### Finding the biaxial strain in the (001) plane that gives WP2 (C2/m) a chosen volume per atom

At which biaxial strain in the (001) plane does the volume per atom of WP2 (C2/m) come to 14.56 Å³, within 0.01 Å³? This is answered with PBE in VASP 6.6.1. The available runs are limited to -1.5, -1, -0.5 and 0 %.

At 0 %, the first run gives 14.85 Å³. The next run uses −1 % and gives 14.65 Å³. This choice follows from the last result, which was too high, and from the fact that stretching a crystal usually gives it more volume.

A straight line through the last two runs reaches the target at about −1.45 %. The nearest setting available is −1.5 %. It gives 14.55 Å³. The result is close enough to the target. The search took three runs.